We are looking among 9 films with (110) faces for one with an ionisation energy of 4.86 eV, to within 0.09 eV. Each candidate is calculated separately with MS2 in VASP. We did not relax the structures again here. They come from an earlier relaxation with r2SCAN.

Before starting, it helps to have the band gap of each candidate at hand. These values come from earlier calculations:

| candidate | crystal structure | film | band gap (eV) |
|---|---|---|---|
| NbBiO4(110) | Cmc2_1 | 11.3 Å | 2.798 |
| Ta2O5(110) | C2/c | 9.1 Å | 3.213 |
| Na2Se(110) | antifluorite | 19.3 Å | 2.454 |
| CaSe(110) | rock salt | 8.3 Å | 2.488 |
| HfSnS4(110) | Imma | 10.4 Å | 1.429 |
| SnS2(110) | I-42d | 11.7 Å | 1.974 |
| YAsO4(110) | I4_1/amd | 5.0 Å | 4.031 |
| InSb(110) | zinc blende | 4.6 Å | 1.121 |
| Pb2SeS(110) | P4/mmm | 12.0 Å | 1.338 |

A useful guide for films with (110) faces: in earlier results, a larger band gap mostly came with a higher ionisation energy. We choose candidates with this in mind. First up is SnS2(110), with a result of 6.74 eV. Too high. The next candidate is InSb(110), with a smaller band gap of 1.121 eV, and it gives 4.90 eV. That is close enough to 4.86 eV, and this crystal is the one we were after.